**Searching crystals of 5 elements for a given formation energy**

There are 11 candidates, all crystals of 5 elements. The goal is a formation energy of −2.0536 eV/atom, with a tolerance of 0.0800 eV/atom. Calculations use PBEsol in VASP 6.6.1, one crystal at a time. Earlier calculations supply the mean nearest-neighbour distance for each candidate. The table below gives them.

\begin{tabular}{lrr}
\hline
candidate & structure & mean nearest-neighbour distance (Å) \\
\hline
HfTiTaNbN4 & P2/m & 2.174 \\
Ga2CuAgTe2Se2 & C2 & 2.486 \\
Mg2Cd2TeSeS2 & Pm & 2.530 \\
ZrHfRuPb3O9 & P3m1 & 2.108 \\
CaTiPbBiO6 & F-43m & 2.149 \\
AlGaIn2Bi2As2 & Pmm2 & 2.611 \\
Ag4SiGePb2S8 & C2 & 2.320 \\
Cs2InAgCl4F2 & I4/mmm & 2.601 \\
Na8Tl2Br2ClF7 & Pm & 2.447 \\
LaLuYAlO6 & R3 & 2.054 \\
Al4Cu4Te3SeS4 & P1 & 2.357 \\
\hline
\end{tabular}

Earlier results for crystals of 5 elements show a trend. Those with a larger mean nearest-neighbour distance mostly have a higher formation energy. This guides the choice.

First up: Ag4SiGePb2S8, with a calculated formation energy of −0.2496 eV/atom.

The result exceeds the target. So the search moves to a smaller mean nearest-neighbour distance, picking LaLuYAlO6 (2.054 Å). The result is −3.3465 eV/atom.

A straight line through the last two results puts the target at a mean nearest-neighbour distance of about 2.165 Å. Of the remaining candidates, HfTiTaNbN4 comes nearest, at 2.174 Å. It gives −1.5701 eV/atom.

A straight line through the last two results points to a mean nearest-neighbour distance of roughly 2.141 Å. Among those left, CaTiPbBiO6 is nearest with 2.149 Å. Its result is −1.9853 eV/atom.

The result matches −2.0536 eV/atom. This crystal is the answer.